We searched for the strain along [0001] under uniaxial stress that gave GaInN2 (R3m) a minimum direct gap of 1.23 eV, within 0.01 eV. The calculations used HSE06@PBE in GPAW. The crystal structures had been relaxed with PBEsol before these calculations. The available settings were -1, -0.5, 0, +0.5 and +1 %. No others could be used.

We started at 0 %. The result was 1.19 eV.

That was too low. One run did not show which way to go, so we tried −1 %. It gave 1.23 eV.

That met the tolerance. The search was over after two runs.